## Finding the share of Cd replaced by Be at which CdSe (wurtzite) reaches a wanted gap between filled and empty levels

Using GPAW with PBEsol, we search for the share of Cd replaced by Be at which the gap between filled and empty levels of CdSe (wurtzite) equals 0.777 eV, allowing 0.010 eV. Runs can be performed at 0, 5.56, 12.5 and 25 %, but not at any intermediate setting.

The first calculation, at 25 %, yields 0.806 eV. The first run used an end setting of the range and gave a value that is too high, so only settings on one side remain. We therefore continue with 12.5 %, which gives 0.771 eV. This matches the target of 0.777 eV within the tolerance, so the search ends.